**The pressure at which GaAlP2 (P3m1) reaches a given mean nearest-neighbour distance**

Task: find the pressure at which GaAlP2 (P3m1) has a mean nearest-neighbour distance of 2.30 Å, within 0.01 Å. The runs use PBEsol in VASP. We can run the calculation at 0, 2, 4 and 8 GPa only.

Start at 0 GPa. The result is 2.36 Å. The current value is too high. Physics tells us that pressure usually brings the atoms closer together. This points to 4 GPa, which gives 2.33 Å. From the last two runs, a straight line puts the target at about 8.0 GPa. The nearest setting is 8 GPa. There we get 2.30 Å. The result is close enough to 2.30 Å. The search ends after three runs.